Target: a minimum direct gap of 4.645 eV ± 0.005 eV for HfO2 (P4_2/nmc). Parameter varied: biaxial strain in the (001) plane. Method: rVV10, Quantum ESPRESSO. The available settings are limited to 0, +0.5, +1 and +1.5 %, and each run uses one of these.

First setting: 0 %. Result: 4.655 eV.

The first run used an end setting of the range and its result was too high, so only settings on one side remain. The next is +1 %, which gives 4.553 eV.

Bracket: 0 % to +1 %. Next run at +0.5 %, within the bracket: 4.642 eV.

That lies within the tolerance, and no further runs are needed.

Exactly 4.645 eV would, by interpolation, correspond to about +0.385 %.